At which biaxial strain in the (0001) plane the volume per atom of SiO2 (P6_222) comes to 14.059 Å³, within 0.010 Å³, is settled here by calculations with BKS in LAMMPS. Only the settings 0, +1, +2 and +3 % were available for the runs.

The first run, at +2 %, gives 13.986 Å³.

It is known that stretching a crystal usually gives it more volume. With the present value too low, the next run therefore uses +3 %, which yields 14.056 Å³. With this value inside the tolerance, the search is complete after two runs.